Finding the share of Ru replaced by Pt that gives AlRu (CsCl type) the wanted volume per atom

This entry tracks the search for the share of Ru replaced by Pt that brings the volume per atom of AlRu (CsCl type) to 14.1 Å³, within 0.1 Å³, using PBEsol calculations in VASP. The available runs cover 0, 37.5, 62.5, 87.5 and 100 %, and nothing in between or beyond.

We start at 62.5 %, which gives 13.7 Å³. That is too low, and one run doesn't show which way to go, so a second run follows at 0 %. It gives 13.2 Å³. The direction was wrong. Going the other way, the next run at 100 % gives 14.3 Å³. A straight line through the last two runs reaches the target at about 82 %. The nearest available setting is 87.5 %, which gives 14.1 Å³. That result is within the tolerance, which ends the search.